The task is to find the strain along [001] under uniaxial stress at which ThGa4Co (Cmcm) has a volume per atom of 17.55 Å³, within 0.01 Å³, using r2SCAN in the unnamed code. Calculations are available only at -4.5, -3, -1.5 and 0 %.

Starting at 0 %, the value is 17.65 Å³. So far the result is too high, and stretching a crystal usually gives it more volume. The search therefore continues with -3 %, giving 17.46 Å³. The last two runs, joined by a straight line, point to about -1.6 %. At -1.5 %, the nearest available setting, the value is 17.55 Å³. This meets the target of 17.55 Å³ within the tolerance after three runs.

The complete set of runs, in chronological order, is given in the table.

\begin{tabular}{lr}
\hline
strain (\%) & volume per atom (Å³) \\
\hline
0 & 17.65 \\
-3 & 17.46 \\
-1.5 & 17.55 \\
\hline
\end{tabular}